The task is to find which of 12 crystals of 5 elements has a minimum direct gap of 2.90 eV, within 0.10 eV. We calculate the minimum direct gap for one candidate at a time with PBEsol in GPAW 26.7.0.

Earlier calculations give the mean nearest-neighbour distance for each of the candidates, as listed below.

| candidate | structure | mean nearest-neighbour distance (Å) |
|---|---|---|
| KBaHfNbO6 | F-43m | 2.180 |
| Tl2SnPbIBr5 | Pmmm | 3.089 |
| ZnHgSiSe2S2 | P-4 | 2.293 |
| CsRbInAgCl6 | F-43m | 2.762 |
| CsPbIBrCl | Pmmm | 3.153 |
| Cs2SnPbIBr5 | Pmmm | 3.133 |
| MgCdGeSnO6 | R3 | 1.980 |
| AlInCdTe2S2 | C2 | 2.444 |
| BaSrZrSnO6 | F-43m | 2.226 |
| CsRbYTlCl6 | F-43m | 2.909 |
| BaMgWMoO8 | I-4 | 1.896 |
| RbPTeH2O3 | Cm | 1.584 |

Earlier results for crystals of 5 elements show that those with a larger mean nearest-neighbour distance mostly have a smaller minimum direct gap. We use this to guide the choice.

The first candidate is MgCdGeSnO6, and its minimum direct gap comes out as 1.65 eV. The value is below the target, so we go to a smaller mean nearest-neighbour distance. RbPTeH2O3, with 1.584 Å, gives 2.92 eV. RbPTeH2O3 gives 2.92 eV, close enough to 2.90 eV, so we stop here after two runs.